We ask at which biaxial strain in the (001) plane the band gap of Nb2O5 (Pbam) reaches 2.929 eV, within 0.008 eV. We answer this with r2SCAN calculations in the unnamed plane-wave code. Calculations are available only at -1.5, -0.75, 0, +0.75 and +1.5 %.

We start at +0.75 %. This gives 2.983 eV.

This value is too high. One run does not show the direction, so we try +1.5 %. It gives 2.929 eV. It matches 2.929 eV within the tolerance. The search ends after two runs.